Bulk modulus of crystals with the wurtzite structure: search for a target value

Among 13 crystals with the wurtzite structure, one with a bulk modulus of 96.9 GPa, to within 4.0 GPa, is sought. Each candidate is calculated in turn with MACE-MPA-0+D3(BJ) in MACE. The table lists the mean nearest-neighbour distance of each candidate from earlier calculations.

```
candidate  mean nearest-neighbour distance (Å)
AgH                                       1.92
HgSe                                      2.68
GaP                                       2.36
AgI                                       2.81
AlSb                                      2.66
ZnO                                       1.99
CdSe                                      2.66
ZnTe                                      2.65
InSb                                      2.82
LiCl                                      2.36
InAs                                      2.65
GaAs                                      2.46
InN                                       2.17
```

The choice among crystals with the wurtzite structure is guided by earlier results. Within crystals with the wurtzite structure, a larger mean nearest-neighbour distance mostly comes with a lower bulk modulus.

The first candidate is LiCl, with a bulk modulus of 25.7 GPa.

With the value too low, the next candidate is AgH, with a smaller mean nearest-neighbour distance (1.92 Å). It yields 98.9 GPa.

This is the crystal that was looked for, and the search ends.